### Candidate search for a given effective hole mass among crystals that contain scandium

Which of 12 crystals that contain scandium has an effective hole mass of 0.441 mₑ, within 0.030 mₑ? The effective hole mass is calculated with PBE in CP2K for one candidate at a time. Before these calculations, all structures had been relaxed with PBEsol.

Band gap from earlier calculations, by candidate:

| candidate | band gap (eV) |
|---|---|
| ScTaPb2O6 (Amm2) | 2.827 |
| KScTi2O6 (I-42m) | 2.035 |
| YScGaN3 (Imm2) | 0.940 |
| MgSc2ZrO6 (P2_1/c) | 3.847 |
| ScN (P6_3/mmc) | 0.413 |
| ScInO3 (R32) | 2.918 |
| Y2Sc2InN5 (R3m) | 0.591 |
| Y6ScGaN8 (P2/m) | 0.306 |
| Sc2AlInN4 (R3m) | 0.962 |
| BaSr2Sc2S6 (I4mm) | 1.137 |
| Sc3BN4 (Pm) | 0.747 |
| ScAlN2 (Pm) | 0.728 |

Among crystals that contain scandium, a larger band gap mostly goes with a larger effective hole mass, according to earlier results. The search uses this.

1. ScN is calculated first: 0.341 mₑ.
2. The value is too low. ScAlN2, with a larger band gap of 0.728 eV, comes next and gives 0.461 mₑ.

This crystal satisfies the search for 0.441 mₑ. Total: two runs.